Using SevenNet with SevenNet-0, I searched for the strain along [001] under uniaxial stress at which the mean nearest-neighbour distance of ScAlB2N4 (Pm) comes to 1.6427 Å, within 0.0008 Å. For this check, the available settings are -3, -2, -1 and 0 %, so the answer has to come from one of those.

The first calculation, at -1 %, gives 1.6479 Å. Stretching a crystal usually moves its atoms apart. Given that the value is too high, -2 % is the sensible next setting, and it gives 1.6426 Å. Good enough. The search ends here, after two runs in total.